Screening films that contain oxygen by electron affinity

The task is to find, among 13 films that contain oxygen, one whose electron affinity is 2.79 eV within 0.10 eV. The electron affinity comes from WC calculations in Quantum ESPRESSO, run for one candidate at a time. These runs start from structures that had already been relaxed with PBE. Earlier calculations give the band gap for every candidate, listed below.

<table>
<tr><th>candidate</th><th>crystal structure</th><th>film</th><th>band gap (eV)</th></tr>
<tr><td>Lu2SO2(0001)</td><td>–</td><td>12 Å, S at the surface</td><td>2.25</td></tr>
<tr><td>TiO2(110)</td><td>I4_1/amd</td><td>6.7 Å</td><td>2.20</td></tr>
<tr><td>MgO(001)</td><td>rock salt</td><td>17.0 Å</td><td>3.66</td></tr>
<tr><td>AlPO4(001)</td><td>P2_1</td><td>9.0 Å</td><td>3.73</td></tr>
<tr><td>ZrTiO4(010)</td><td>P2_12_12</td><td>10.3 Å</td><td>2.92</td></tr>
<tr><td>Lu2O3(0001)</td><td>–</td><td>12 Å, O at the surface</td><td>3.83</td></tr>
<tr><td>Zr3Ti2O10(100)</td><td>–</td><td>9 Å, Ti at the surface</td><td>1.69</td></tr>
<tr><td>TiSiO4(100)</td><td>Cmmm</td><td>6.3 Å</td><td>3.09</td></tr>
<tr><td>Y2Si2O7(110)</td><td>–</td><td>11 Å, O at the surface</td><td>4.22</td></tr>
<tr><td>NaLuO2(001)</td><td>I4_1/amd</td><td>10.1 Å</td><td>2.99</td></tr>
<tr><td>NaInO2(10-10)</td><td>R-3m</td><td>5.7 Å</td><td>0.70</td></tr>
<tr><td>Zr3Sn2O10(100)</td><td>–</td><td>9 Å, Sn at the surface</td><td>0.58</td></tr>
<tr><td>Lu2SeO2(0001)</td><td>–</td><td>12 Å, Se at the surface</td><td>0.99</td></tr>
</table>

Among films that contain oxygen, a larger band gap has mostly gone with a smaller electron affinity in earlier results, so the next candidate is chosen accordingly. The search begins with TiSiO4(100), which gives 4.72 eV. The last result lies above the target. Going to a larger band gap, the choice is Y2Si2O7(110) with 4.22 eV, giving 2.10 eV. From the last two results, the linear estimate is a band gap of about 3.92 eV. Among those left, Lu2O3(0001) is nearest with 3.83 eV. It gives 2.83 eV. That is within the tolerance, so this crystal is the one being looked for.